The biaxial strain in the (001) plane at which the band gap of GeSnO4 (I4_1md) reaches 0.27 eV, within 0.01 eV, is sought. It is determined by calculations with revPBE+D3 in SIESTA. Only the settings -1.5, 0, +1.5 and +3 % can be used for runs.

The search is begun at 0 %, where 0.36 eV is found.

The value is above the target, and the direction of change is not yet known, so +3 % is tried next. It gives 0.27 eV. Agreement with the target within the tolerance is reached, and the search is closed, two runs having been made.